Our question concerns ScInN2 (R-3m): what biaxial strain in the (0001) plane brings its band gap to 1.839 eV, give or take 0.020 eV? To find out, we run PBE calculations in SIESTA. The calculations in this exercise can only be run at the following settings: 0, +1.2, +2.4 and +3.6 %.

We begin with a run at +1.2 %, which gives 1.717 eV. The result falls short of the target. To find out which way to move, we need a second run, at 0 %, and this one gives 1.825 eV. This lies within the tolerance of the target, so the search ends here.